A target minimum optical phonon frequency among crystals with the half-Heusler structure

Which of 10 crystals with the half-Heusler structure has a minimum optical phonon frequency of 294 cm⁻¹, within 8 cm⁻¹? The minimum optical phonon frequency is calculated with PET-OMAD-S in UPET 0.3.1, one candidate at a time. Below is the volume per atom for each candidate, as found in earlier calculations.

| candidate | volume per atom (Å³) |
|---|---|
| HfPdSi | 18.0 |
| MgAuSn | 22.0 |
| ZrPdSn | 20.9 |
| LiAlGe | 17.6 |
| HfIrSb | 20.6 |
| ZnAgSb | 21.3 |
| LiZnN | 9.5 |
| ScAuSn | 22.0 |
| CaAuSb | 25.1 |
| BaClF | 26.5 |

In earlier results for crystals with the half-Heusler structure, volume per atom and minimum optical phonon frequency mostly move in opposite directions. A candidate with a larger volume per atom is therefore expected to have a lower minimum optical phonon frequency. The first candidate is CaAuSb, with a minimum optical phonon frequency of 106 cm⁻¹. The result falls short of the target, so a crystal with a smaller volume per atom follows. HfPdSi, with 18.0 Å³, gives 197 cm⁻¹. A linear estimate from the last two results gives a volume per atom of about 10.4 Å³. The closest remaining candidate is LiZnN, with 9.5 Å³. It gives 342 cm⁻¹. Above the target. LiAlGe has a larger volume per atom, 17.6 Å³, and gives 289 cm⁻¹. This is the crystal that was looked for, so the search ends.